**A search over the biaxial strain in the (0001) plane for a wanted density of GaInP2 (R3m)**

Target: a density of 4.358 g/cm³ for GaInP2 (R3m), within 0.010 g/cm³, reached by adjusting the biaxial strain in the (0001) plane. Method: GFN1-xTB, in tblite. Within this protocol, a run can be made at each of -2, -1, 0, +1 and +2 %, and at no setting outside this list.

Run 1 is made at 0 %. It gives 4.243 g/cm³. Because stretching a crystal usually lowers its density, a result that is too low tells us which side to search next. The protocol takes -1 % and obtains 4.301 g/cm³.

From the last two results a linear estimate of -2.0 % follows. The nearest available setting to this is -2 %, which gives 4.360 g/cm³. That is within the tolerance, and no further run is needed.